### Finding the thickness of a film with (110) faces that gives NaNO2 (Imm2) the wanted electron affinity

At which thickness of a film with (110) faces does the electron affinity of NaNO2 (Imm2) reach 2.98 eV, within 0.01 eV? We answer this with PBEsol calculations in GPAW 26.7.0. Runs are only possible at the following settings: 5.9, 8.9, 11.9 and 14.8 Å.

The first run, at 11.9 Å, gives 3.24 eV. The result lies above the target. To learn which way to go, we add a run at 14.8 Å, which gives 3.26 eV. The last step went the wrong way, so the next run is at 8.9 Å, on the other side. It gives 3.17 eV. We are heading in the right direction but are not there yet. A run at 5.9 Å, further along, gives 2.98 eV. This meets the tolerance, and the search ends here, having taken four runs in total.